Among 11 crystals that contain fluorine, one with an electronic permittivity of 7.0, within 0.2, is sought. Each candidate gets its own PBEsol calculation in the unnamed code.

Band gap of each candidate, from earlier calculations:

```
candidate,band gap (eV)
ThNa2F6 (P-62m),6.668
CsZnF3 (cubic perovskite),3.709
Cs5RbF6 (P-3m1),5.410
SrCuTeF (P4/nmm),1.429
CaSiF6 (Fm-3m),7.525
BaYSe2F (P4/mmm),1.451
Li4Cl3F (Pm-3m),5.736
Cd3Br3ClF2 (Fmm2),1.932
Sr2Cu2SeSF2 (P4mm),1.462
La2HSeSF (P3m1),1.713
CaF2 (Pmc2_1),6.320
```

Among crystals that contain fluorine, a larger band gap has mostly gone with a lower electronic permittivity in earlier results, so that guides which candidate to try.

A first calculation for ThNa2F6 gives 2.4. Since the value is too low, SrCuTeF is tried next for its smaller band gap of 1.429 eV. It gives 6.9. That matches the target of 7.0 within the tolerance. Search done after two runs.